Which of 11 crystals of space group P-3m1 comes to a Debye temperature of 580 K, within 20 K, was determined through successive PET-OMAD-S calculations in UPET, one candidate per run.

The table below gives the known mean atomic mass of every candidate.

<table>
<tr><th>candidate</th><th>mean atomic mass (u)</th></tr>
<tr><td>Hf4Ta2CN5</td><td>96.49</td></tr>
<tr><td>Y3Mg2In</td><td>71.69</td></tr>
<tr><td>V2C</td><td>37.96</td></tr>
<tr><td>Pb3Te2S</td><td>151.48</td></tr>
<tr><td>ZnSn2Se3</td><td>89.95</td></tr>
<tr><td>Hf2TiN3</td><td>74.48</td></tr>
<tr><td>CsAu3Se2</td><td>146.96</td></tr>
<tr><td>Ca2MgTe3</td><td>81.21</td></tr>
<tr><td>YIn2N3</td><td>60.09</td></tr>
<tr><td>CaCd2As2</td><td>82.95</td></tr>
<tr><td>Ti2VCN2</td><td>31.12</td></tr>
</table>

For crystals of space group P-3m1, earlier calculations indicate that the Debye temperature is mostly lower where the mean atomic mass is higher. The search made use of this.

The initial candidate, CsAu3Se2, has a calculated Debye temperature of 87 K.

Too low a value calls for a lower mean atomic mass, so YIn2N3, with 60.09 u, follows and gives 477 K.

According to a linear estimate, the target corresponds to a mean atomic mass of about 37.15 u. The candidate closest to this among those left is V2C (37.96 u), with a result of 581 K.

Its result meets the target of 580 K within the tolerance, which identifies it as the crystal sought.